Volume per atom of SiSe2 (Ibam) as a function of biaxial strain in the (100) plane

The aim is to find the biaxial strain in the (100) plane at which SiSe2 (Ibam) has a volume per atom of 28.0 Å³, within 0.1 Å³. Method: r2SCAN+D3(BJ) in VASP 6.6.1. Calculations can be done at -1.5, 0, +1.5 and +3 % and at no other setting.

A run at +1.5 % yields 28.5 Å³. The value so far is too high. Since stretching a crystal usually gives it more volume, the next setting is 0 %. It gives 28.0 Å³. That result is close enough to 28.0 Å³. The search stops after two runs.